Here I determine, with Stillinger-Weber calculations in LAMMPS, the pressure at which ZnCd3Te3Se (R3m) has a volume per atom of 30.105 Å³ within 0.060 Å³. I can give results for 0, 0.5, 1 and 1.5 GPa only, since these are the settings at which runs are possible.

The first run, at 0 GPa, gives 30.885 Å³.

Because pressure lowers the volume per atom and the current value is too high, the next setting to try is 0.5 GPa. It gives 30.566 Å³.

Drawing a straight line through the last two results, I expect the target at about 1.22 GPa. At 1 GPa, the nearest setting, I get 30.263 Å³.

That moved in the right direction but fell short, so the next run is at 1.5 GPa, further on, with 29.972 Å³.

Between 1 GPa and 1.5 GPa there is no further setting to try, and the target of 30.105 Å³ lies between their results. Neither result is within the tolerance, so I report the closer one, 1.5 GPa, with 29.972 Å³. Linear interpolation suggests the target would be reached at about 1.27 GPa.